## Finding the share of Bi replaced by Sb that gives PbBi2Te4 (single layer) a set band gap

Find, with PBE in CP2K 2026.2, the share of Bi replaced by Sb that gives PbBi2Te4 (single layer) a band gap of 0.757 eV within 0.010 eV. Before these calculations, the structures were relaxed using r2SCAN. The calculations can be run at 0, 16.7, 66.7, 83.3 and 100 % and at no other setting.

The run at 16.7 % comes out at 0.943 eV. Too high, so a probe at 83.3 % follows and gives 0.804 eV. Right direction, not far enough, so 100 % is next: 0.752 eV. This is within the tolerance of the target, so the search ends. By interpolation, exactly 0.757 eV corresponds to about 98.4 %.